**The minimum direct gap of crystals that contain selenium compared with a target value**

Sought: a crystal among 11 crystals that contain selenium whose minimum direct gap is 1.02 eV, within 0.10 eV. The minimum direct gap is obtained with mBJ in VASP 6.6.1, for one candidate at a time. Prior to these calculations, all structures were relaxed with PBEsol. Known values of the mean atomic mass for the candidates are given in the following table.

| candidate | mean atomic mass (u) |
|---|---|
| GaInTl2Se4 (I-42m) | 113.6 |
| Pb3Se2S (P-3m1) | 135.3 |
| Zn6Cd2SeS7 (Cm) | 57.5 |
| MgGeSeS (R3m) | 52.0 |
| Cd6Te5Se (P3m1) | 116.0 |
| HfSe2 (P4_2/nmc) | 112.1 |
| CdSe2O5 (C2/c) | 43.8 |
| ZnCdSeS (P3m1) | 72.2 |
| Na4Mg2SeS3 (Fmm2) | 31.6 |
| Cd3SeS2 (P3m1) | 80.1 |
| Pb7Se5S2 (C2/m) | 136.4 |

For crystals that contain selenium, earlier results indicate that the minimum direct gap mostly falls as the mean atomic mass rises. Candidates were therefore chosen on this basis.

The search begins with ZnCdSeS, which gives 2.10 eV. The last value lies above the target. Moving to a higher mean atomic mass, HfSe2 (112.1 u) is calculated, and 0.95 eV is obtained. The target of 1.02 eV is matched within the tolerance by this crystal, and the search was closed after two runs.